The volume per atom of Mg2Zn3O5 (R3m) depends on the pressure. We look for the pressure at which it equals 11.65 Å³, within 0.03 Å³. All runs use SevenNet-0 in SevenNet 0.13.0. Only the settings 0, 2, 4, 6 and 8 GPa are available for the calculations.

The first run is at 0 GPa. It gives 12.36 Å³. Physics helps here: pressure lowers the volume per atom. The current value is too high. So we move to 2 GPa. Its result is 12.17 Å³. A linear estimate from the last two runs gives about 7.5 GPa. The nearest setting we can use is 8 GPa. There the value is 11.67 Å³. The tolerance is met. The search took three runs.